## Finding a crystal with a given density among crystals that contain phosphorus

The aim is to find a crystal among 14 crystals that contain phosphorus whose density is 3.3 g/cm³, accurate to 0.3 g/cm³. Candidates are run one at a time with PET-OMat-S in UPET.

For every candidate, the mean atomic mass is known in advance and is listed below.

```
candidate,structure,mean atomic mass (u)
WP,P6_3/mmc,107.4
TaNbMo2P4,Pmm2,73.7
Hf3P2S3,P-62m,86.7
Ba3MgP2O,P4/mmm,73.5
LiCdP,half-Heusler,50.1
Na2CuP,Cmcm,35.1
AlB2AsP2,P3m1,30.9
Al2BAs2P,P3m1,40.9
LiPS3,C2/m,26.8
Ta2CrMoP4,P3m1,79.2
GaTlAsP,Pmm2,95.0
AlIn4P5,Imm2,64.1
GaIn3P4,Amm2,67.3
FeAuP,P-62m,94.6
```

Previous results for crystals that contain phosphorus point to a trend: a higher mean atomic mass mostly comes with a higher density. The search follows this trend.

1. Starting with FeAuP, the result is 10.3 g/cm³.
2. Since the value is too high, a crystal with a lower mean atomic mass comes next. That is AlB2AsP2, at 30.9 u, and it yields 3.3 g/cm³.

This crystal is the one sought, which ends the search after two runs.